The target is a formation energy of −1.643 eV/atom, within 0.100 eV/atom. There are 8 crystals of 5 elements to choose from. Candidates are calculated one by one, using PBEsol in VASP.

The table lists the mean atomic mass of each candidate. These values are already known.

\begin{tabular}{lrr}
\hline
candidate & structure & mean atomic mass (u) \\
\hline
BaSrScNbO6 & R3 & 45.88 \\
Cs6YSc2As3Se3 & P-62m & 95.86 \\
Al2Ga2SiCO2 & P3m1 & 33.19 \\
MgZnCd2Te3Se & P1 & 97.03 \\
Rb2Ag2SiGeO6 & C2 & 48.62 \\
Ba2SrSi6N2O12 & P3 & 32.64 \\
ZnCdCu4Pb2Te8 & Amm2 & 116.70 \\
Al2GaSb3As4P2 & Cm & 70.88 \\
\hline
\end{tabular}

Among crystals of 5 elements, a higher mean atomic mass mostly goes with a higher formation energy. Earlier results show this. We use it to pick the next candidate.

1. The first candidate is BaSrScNbO6. Its formation energy comes out at −3.254 eV/atom.
2. That is too low. So the next crystal should have a higher mean atomic mass. The choice is Cs6YSc2As3Se3, with a mean atomic mass of 95.86 u. It gives −0.631 eV/atom.
3. Use a straight line through the two latest results. It suggests a mean atomic mass of about 76.58 u. The nearest candidate left is Al2GaSb3As4P2, at 70.88 u. It gives −0.101 eV/atom.
4. The result for Al2GaSb3As4P2 moved away from the target. This goes against the rule of thumb. So the mean atomic mass is not all that counts. The search goes on. To bring the value down, the search moved to a lower mean atomic mass: Rb2Ag2SiGeO6, with 48.62 u, gave −1.582 eV/atom.

This crystal meets the target of −1.643 eV/atom. The search is complete.